Calculations with the unnamed code at the PBEsol level were used to find the biaxial strain in the (100) plane for which the strain normal to the plane of Al3In2P5 (Imm2) lies within 0.100 % of 1.434 %. Only a fixed set of settings could be run, namely -2, -1, +1 and +2 %.

I began at +1 %, which gave -0.654 %. The last result was too low, and because a crystal that is stretched in a plane usually gets thinner across it, the following run used -1 %. It returned 0.711 %. According to a linear estimate, the target lies at about -2.1 %. The run at -2 %, as close to this as the settings allow, gave 1.480 %. This falls within the tolerance, and the search was complete.